The task: find which of 9 crystals of three elements reaches an effective electron mass of 0.342 mₑ, within 0.020 mₑ, calculating one candidate at a time with optB88-vdW in SIESTA 5.4.2. The crystal structures come from an earlier relaxation with PBE+D3(BJ). The band gap of the candidates, taken from earlier calculations, is listed below.

| candidate | structure | band gap (eV) |
|---|---|---|
| MoTeSe | P-6m2 | 0.48 |
| GaInSe2 | P6_3mc | 0.37 |
| TiBiO3 | R-3 | 0.81 |
| W2TeSe3 | P3m1 | 0.74 |
| In3Se2S | Cm | 0.44 |
| Hf2SeS3 | P3m1 | 0.53 |
| WSeS | P-3m1 | 0.76 |
| Sn5Se3S7 | P3m1 | 0.55 |
| GaInSe2 | R3m | 0.31 |

In earlier results for crystals of three elements, band gap and effective electron mass mostly rise together, a larger band gap coming with a larger effective electron mass. The next candidate is chosen accordingly. For WSeS, the first candidate, the effective electron mass is 0.517 mₑ. This is more than the target, which points toward a smaller band gap. Sn5Se3S7, with 0.55 eV, gives 0.349 mₑ. Being close enough to 0.342 mₑ, this crystal ends the search.